**Search over biaxial strain in the (110) plane for the target volume per atom of WO3 (ReO3 type)**

Runs with PBE in SIESTA 5.4.2 determine at which biaxial strain in the (110) plane the volume per atom of WO3 (ReO3 type) equals 14.37 Å³, within 0.02 Å³. The search is limited to the settings -0.75, 0, +0.75 and +1.5 %.

We start at 0 % and obtain 14.11 Å³. The value so far is too low. Since stretching a crystal usually gives it more volume, the search moves to +0.75 %, which gives 14.24 Å³. The last two runs, joined by a straight line, point to roughly +1.50 %. At +1.5 %, the nearest available setting, the result is 14.37 Å³. This lies within the tolerance of the target, so the search ends here.